The task is to find which of 8 crystals that contain zinc has a formation energy of -1.478 eV/atom, within 0.050 eV/atom. Single-candidate runs with PBEsol in Quantum ESPRESSO 7.5 are used.

Values of the mean nearest-neighbour distance from earlier calculations are given for each candidate in the table below.

```
candidate          mean nearest-neighbour distance (Å)
ZnO (P4_2/mnm)                                  1.9375
MgZn2Ag (Heusler)                               2.7309
Mg2ZnCd5O8 (Cm)                                 2.0383
MgZn6HgS8 (P3m1)                                2.3410
MgZn2Se3 (Imm2)                                 2.4576
Zn5Te4Se (I-4)                                  2.5384
ScZn2 (I4/mmm)                                  2.7040
LiZn2 (P6/mmm)                                  2.5390
```

Trend for crystals that contain zinc from earlier results: larger mean nearest-neighbour distance, mostly higher formation energy. The search follows this trend. The first candidate is Zn5Te4Se. Its formation energy comes out as -0.438 eV/atom. The value is above the target. The next candidate, Mg2ZnCd5O8, has a smaller mean nearest-neighbour distance (2.0383 Å) and gives -1.471 eV/atom. This crystal satisfies the tolerance for the target value -1.478 eV/atom, which ends the search after two runs.